### Searching films that contain arsenic for a chosen electron affinity

Among 12 films that contain arsenic, we look for one with an electron affinity of 4.07 eV, to within 0.03 eV. Each candidate is calculated in turn with PBEsol, using Quantum ESPRESSO.

Before choosing, we list the band gap of each candidate, which earlier calculations have already provided.

```
candidate           crystal structure                    film  band gap (eV)
Ga3In3As5P(100)                     –  12 Å, P at the surface          0.909
AlAs(11-20)                  wurtzite                  12.0 Å          1.492
GaIn2SbAs2(010)                  Imm2                  12.9 Å          0.522
CdGeAsP(11-20)                    R3m                   4.1 Å          1.146
Ga5As4P(100)                     Imm2                   7.9 Å          0.976
Ga2In2AsPN2(11-20)                  –   7 Å, P at the surface          0.167
Ga3As2N(100)                     Imm2                   5.6 Å          0.611
In2BAs3(100)                     Imm2                   5.9 Å          0.273
AlGa2AsP2(11-20)                 P3m1                   7.8 Å          1.086
Hg2AsI(11-20)                     R3m                   6.7 Å          1.578
CdSnAs2(110)                    I-42d                   8.6 Å          0.597
AlInAs2(11-20)                    R3m                   6.2 Å          0.340
```

For films that contain arsenic, earlier results suggest that where the band gap is larger, the electron affinity is mostly smaller. That points us toward the next candidate. Our first choice is CdSnAs2(110). The result is 4.34 eV. Since the value is too high, we pick a candidate with a larger band gap. That is Ga5As4P(100), at 0.976 eV, which yields 4.06 eV. This is the crystal we were looking for, and the search ends here.